# TiSnPb2O6 (P4mm): choice of strain along [100] under uniaxial stress for a target volume per atom

Question: which strain along [100] under uniaxial stress brings the volume per atom of TiSnPb2O6 (P4mm) to 13.070 Å³, within 0.005 Å³? Method: PET-OMAD-S in UPET 0.3.1. Only -3, -2, -1 and 0 % can be used as settings.

The first run, at 0 %, gives 13.142 Å³. So far the result is too high. Since stretching a crystal usually gives it more volume, the search moves to -2 %. The value there is 13.071 Å³. This lies close enough to the target of 13.070 Å³. The search stops after two runs.